Calculations with PBE in Quantum ESPRESSO were used to find the thickness of a film with (001) faces at which Ag (fcc) has a mean nearest-neighbour distance of 2.909 Å, within 0.001 Å. The accessible settings are restricted to 6.2, 8.3, 10.4 and 12.4 Å.

The starting point was 6.2 Å, which gave 2.903 Å. Starting at the limit of the range, the first run gave too low a value. The remaining settings all lie on one side of it. Of these, 8.3 Å comes next. Its run gives 2.904 Å. The last run approached the target but did not reach it. The next run, further along at 10.4 Å, yielded 2.910 Å. This lies within the tolerance of the target value. No further runs are needed.